There are 11 crystals that contain beryllium to choose from. We want one whose density is 2.372 g/cm³, within 0.100 g/cm³, and we calculate one candidate at a time with vdW-DF-cx in SIESTA 5.4.2.

The mean atomic mass of every candidate is known beforehand and is shown below.

```
candidate         mean atomic mass (u)
ScBe5 (P6/mmm)                    15.0
Be3CdTe2S2 (R3m)                  57.3
HfBe5 (P6/mmm)                    37.3
BeCdSeS (P3m1)                    58.1
BeSiAs2 (R3m)                     46.7
Be2Si2AsP3 (Pm)                   30.3
MgBe3Te2S2 (R3m)                  46.3
ZnBe3Te2S2 (R3m)                  51.5
BeTe (wurtzite)                   68.3
BeSnS2 (P4mm)                     48.0
Be3HgTe2S2 (R3m)                  68.4
```

Among crystals that contain beryllium, a higher mean atomic mass has mostly gone with a higher density in earlier results. This helps us decide which candidate to try. Our first calculation is for HfBe5. The density is 6.070 g/cm³. We are above the target, so the next crystal should have a lower mean atomic mass. ScBe5 fits, with 15.0 u, and gives 2.392 g/cm³. That value is near enough to the target, and we stop here with this crystal.